I ask which of 12 films with (010) faces has an ionisation energy of 6.9 eV, within 0.1 eV, and calculate the ionisation energy one candidate at a time with HSE06@PBE in GPAW. The geometries come from an earlier relaxation with PBEsol, not from the method used for the properties.

The table gives the band gap of every candidate, as obtained in earlier calculations.

```
candidate        crystal structure                    film  band gap (eV)
GaIn2AsP2(010)                Imm2                  18.4 Å          1.472
YAl2InN4(010)                    –  12 Å, Y at the surface          1.904
AlGaInN3(010)                   Cm                   6.5 Å          2.331
ZnCd2Te3(010)                 Imm2                   6.7 Å          2.283
MgZnCdO3(010)                   Cm                   5.0 Å          3.079
Al2In3SbP4(010)                 Cm                   4.1 Å          2.289
Si2Sn(010)                    Imm2        18.4 Å, H-capped          1.027
MgCd3S4(010)                P2_1/m                   7.6 Å          1.453
Ge4Te2SeS(010)                  Cm                   6.0 Å          1.029
Ga2SeS2(010)                    Cc                   9.8 Å          2.515
Mg3Zn2O5(010)                 Immm                   8.5 Å          4.202
BaCSNCl(010)                P2_1/m                   6.9 Å          4.969
```

In earlier results for films with (010) faces, candidates with a larger band gap mostly showed a higher ionisation energy. I choose the next candidate accordingly.

The first candidate is AlGaInN3(010), for which I obtain 6.3 eV.

Since the value is too low, the next candidate should have a larger band gap. I take MgZnCdO3(010) (3.079 eV), which yields 6.9 eV.

The value agrees with 6.9 eV within the tolerance, so this crystal is the answer to the search.